We are given 13 films with (001) faces. We look for one whose ionisation energy equals 6.82 eV to within 0.10 eV. Each candidate is calculated separately with PBE in CP2K. Earlier calculations give the band gap of each candidate. The table below lists these values.

| candidate | crystal structure | film | band gap (eV) |
|---|---|---|---|
| ZnO(001) | rock salt | 13.0 Å | 0.66 |
| CaWO4(001) | I4_1/a | 5.8 Å | 4.39 |
| SiGe2Sn(001) | C2/m | 7.1 Å, H-capped | 0.99 |
| SrI2(001) | Pnma | 12.8 Å | 3.29 |
| Si(001) | diamond | 20.5 Å, H-capped | 1.00 |
| SnTe(001) | rock salt | 19.2 Å | 0.50 |
| LaScO3(001) | Pnma | 8.6 Å | 3.48 |
| Mg4ZnO5(001) | Immm | 15.1 Å | 1.69 |
| SrLiSbS3(001) | P2_1/c | 12.1 Å | 1.80 |
| MgF2(001) | rutile | 10.8 Å | 6.09 |
| SiGeO4(001) | P2_1 | 21.4 Å | 2.51 |
| Al2Ge2O7(001) | C2/c | 9.1 Å | 3.24 |
| SrO(001) | rock salt | 7.8 Å | 2.49 |

Earlier results for films with (001) faces show a trend. Those with a larger band gap mostly have a higher ionisation energy. We use this to guide the choice.

The first candidate is SnTe(001). Its ionisation energy comes out as 4.30 eV. This is too low. So we choose a crystal with a larger band gap: SrI2(001), with 3.29 eV. It gives 6.78 eV. The tolerance is met. We have found the crystal after two runs.